**Share of N replaced by P needed for a chosen volume per atom in BN (wurtzite)**

Question: at which share of N replaced by P does the volume per atom of BN (wurtzite) reach 8.545 Å³, within 0.300 Å³? We answer this with LDA calculations in GPAW. Only the settings 0, 25, 50, 75 and 100 % are available for runs.

The first run, at 0 %, gives 5.747 Å³.

The opening run used one end of the settings. Its value is below what we want. Only the settings on one side can help now. With 50 %, the result is 8.431 Å³. That is close enough to 8.545 Å³. We stop after two runs.